### How the pressure sets the volume per atom of AlIn2Sb2P (C2/m)

For AlIn2Sb2P (C2/m), we look for the pressure that brings the volume per atom to 23.739 Å³, allowing a tolerance of 0.200 Å³. Each run is a PET-MAD-S 1.6 calculation in UPET 0.3.1. Calculations can be run only at the settings 0, 2, 4 and 6 GPa.

Our starting point is 0 GPa. There the result is 25.915 Å³. We know that pressure lowers the volume per atom. With the current value too high, this points to 4 GPa as the next setting, and the run there gives 23.661 Å³. This is within the tolerance, so the search ends here. If we interpolate between the runs, the value 23.739 Å³ itself lies at about 3.86 GPa.